**Tuning the film height of GeSb2Te4 (single layer) by strain along a shortest lattice vector under uniaxial stress**

For GeSb2Te4 (single layer), the strain along a shortest lattice vector under uniaxial stress is sought at which the film height equals 10.94 Å to within 0.01 Å. The runs are done with MACE-MPA-0 in MACE. Runs are available only at -2, -1, 0, +1 and +2 %.

The first run, at 0 %, gives 11.03 Å. The value is above the target. To find the direction, a second run is made at −1 %, giving 11.08 Å. A linear estimate points to roughly +1.8 %, so the next run is at the nearest setting, +2 %. It gives 10.95 Å. The value is close enough to the target, so no further run is needed. The search took three runs.

All runs are listed below in the order in which they were carried out.

| strain (%) | height (Å) |
|---|---|
| 0 | 11.03 |
| −1 | 11.08 |
| 2 | 10.95 |